In this example we ask at which share of Br replaced by Cl the band gap of CsPbBr3 (Pnma) reaches 3.129 eV, within 0.020 eV. We answer the question with calculations using PBEsol in GPAW. It should be kept in mind that runs are possible at 0, 8.3, 66.7, 91.7 and 100 % and at no other settings.

A first calculation is made at 0 %. The result is 2.724 eV. With the first run at an end of the range and its result too low, the remaining candidates lie on one side. 8.3 % is run next and gives 2.753 eV. The change went the right way but fell short. A further step, to 91.7 %, yields 3.058 eV. We are still short of the target, although the direction is right. We therefore proceed to 100 % and find 3.133 eV. With this result the target is met within the tolerance. In total the search required four runs. Interpolation between the runs places the exact value of 3.129 eV at about 99.56 %.